The target is a density of 10.382 g/cm³ for Mo (bcc), with a tolerance of 0.010 g/cm³. The setting varied is pressure, and each point is calculated with r2SCAN in GPAW. No settings other than 0, 2, 4, 6 and 8 GPa can be run.

The first run, at 8 GPa, gives 10.455 g/cm³. The current value is too high. It is known that pressure raises the density. Accordingly, 6 GPa comes next and yields 10.386 g/cm³. This is within the tolerance, so the search ends after two runs.